This search covers 10 crystals of space group Pm-3m. The target is an effective hole mass of 0.194 mₑ, within 0.040 mₑ, calculated with PBE in PySCF for one candidate at a time. The crystal structures had been relaxed beforehand with a different method, PBEsol. Values of band gap from prior calculations are available for all candidates:

| candidate | band gap (eV) |
|---|---|
| Ca3PCl3 | 1.83 |
| Na3LiH4 | 3.65 |
| BaPb3Se4 | 0.40 |
| Ca3PF3 | 2.27 |
| Ba3PbTe4 | 0.92 |
| BaPb3Te4 | 0.71 |
| Ca3PH3 | 2.21 |
| Ba3PbSe4 | 1.53 |
| Ca3AsN | 0.63 |
| Ba4TeSe3 | 1.78 |

Earlier results for crystals of space group Pm-3m show that those with a larger band gap mostly have a larger effective hole mass. This guides the choice of candidates.

The search begins with Na3LiH4. Its effective hole mass is calculated as 1.014 mₑ. The value lies above the target. The next candidate has a smaller band gap: Ca3PH3, at 2.21 eV, which gives 1.735 mₑ. The result for Ca3PH3 moved away from the target, contrary to the rule of thumb. The band gap therefore does not decide the matter alone. The search continues. Since the result is too high, BaPb3Se4 is chosen next for its smaller band gap of 0.40 eV. The result is 0.121 mₑ. The last two results, joined by a straight line, point to a band gap near 0.48 eV. The closest remaining candidate, Ca3AsN (0.63 eV), gives 0.197 mₑ. This matches the target of 0.194 mₑ within the tolerance, so the search is complete.